We want to find the strain along [100] under uniaxial stress that brings the volume per atom of HfO2 (rutile) to 12.396 Å³, within 0.005 Å³. The volume per atom is calculated with PBEsol, using VASP 6.6.1. Runs are possible at 0, +1.2, +2.4 and +3.6 % and at no other setting.

The first run, at +3.6 %, gives 12.429 Å³. With the result too high, the choice of the next setting follows from the fact that stretching a crystal usually gives it more volume. Running +1.2 % gives 12.370 Å³.

A linear estimate from the last two runs puts the target at about +2.3 %. We run the nearest available setting, +2.4 %, and get 12.399 Å³. This is within the tolerance, so the search ends here after three runs.